Finding the thickness of a film with (010) faces that gives ZnCdSe2 (Cm) a chosen electron affinity

This search looks for the thickness of a film with (010) faces that gives ZnCdSe2 (Cm) an electron affinity of 4.10 eV, to within 0.04 eV. Each run is an LDA calculation in SIESTA 5.4.2. The crystal structures had been relaxed with PBEsol before these calculations. Calculations are available only at 4.1, 6.2, 8.3 and 10.3 Å.

A first calculation at 10.3 Å yields 4.21 eV. A result that is too high at an extreme setting leaves settings on one side only. The search therefore continued with 6.2 Å. This run gave 3.91 eV. The runs at 6.2 Å and 10.3 Å enclose the target. The next run, at 8.3 Å, gives 4.11 eV. The value is within the tolerance of the target, so the search stopped.

All runs are given in the following table. They appear in the order in which they were made.

```
thickness (Å)  electron affinity (eV)
10.3                             4.21
6.2                              3.91
8.3                              4.11
```